This search looked for the strain along [001] under uniaxial stress that brought the volume per atom of NaY2Zn8In (Pmm2) to 19.554 Å³, within 0.009 Å³, using PBE calculations in VASP. No runs were possible at settings other than -0.8, 0, +0.8 and +1.6 %.

The search began at 0 %, which gave 19.437 Å³. The last value was too low. The next setting, +0.8 %, was taken from the side indicated by the fact that stretching a crystal usually gives it more volume, and the run gave 19.496 Å³.

From the last two runs, a linear estimate placed the target near +1.59 %. The closest setting that could be used was +1.6 %, where the value was 19.560 Å³. The result matched the target of 19.554 Å³ within the tolerance, and no further runs were made.